It is to be found which of 12 crystals of space group I-4 reaches an elastic constant C13 of 171.91 GPa to within 3.00 GPa. For this, PET-OMat-S calculations in UPET 0.3.1 are run on one candidate at a time. Values of mean nearest-neighbour distance from earlier calculations are given below for each candidate.

| candidate | mean nearest-neighbour distance (Å) |
|---|---|
| MnCuAgSiTe4 | 2.63 |
| Al4SbAsP2 | 2.44 |
| CdGe2SnP4 | 2.45 |
| HfGe5Pb4 | 2.73 |
| MgSi2GeP4 | 2.34 |
| AgGe2BiP4 | 2.44 |
| TlFeAg2S4 | 2.37 |
| GaCuHg2Se4 | 2.51 |
| HfSi5N8 | 1.77 |
| ZnAu2GeTe4 | 2.70 |
| Cu2SiSnP4 | 2.31 |
| Si4GeC5 | 1.90 |

The selection is guided by a trend seen in earlier results for crystals of space group I-4: where the mean nearest-neighbour distance is larger, the elastic constant C13 is mostly lower.

A first calculation was made for GaCuHg2Se4, giving 42.20 GPa. To bring the result up, a candidate with a smaller mean nearest-neighbour distance is needed. The next calculation is for Si4GeC5, with a mean nearest-neighbour distance of 1.90 Å, and gives 115.51 GPa. Since the result was too low, HfSi5N8 was chosen next for its smaller mean nearest-neighbour distance of 1.77 Å. A value of 171.63 GPa was obtained. Since this crystal meets the target, it is taken as the result of the search, which required three runs.